The aim is to find the share of Ga replaced by Be that brings the maximum gap near the Fermi level of Ga3SbAs2 (Cm) to 0.390 eV, within 0.010 eV. Each run is a PBE calculation in SIESTA. The crystal structures had been relaxed with PBEsol before these calculations. For reference, the available settings are 0, 5.56, 8.33 and 16.67 %, and no others.

The search starts at 16.67 %, with a result of 0.576 eV. A value above the target at the outermost setting leaves settings on one side only. The next, 5.56 %, yields 0.357 eV. A linear estimate from the last two runs puts the target near 7.2 %. The closest setting that can be used is 8.33 %, and it gives 0.384 eV. That is close enough to the target of 0.390 eV, and the search stops here.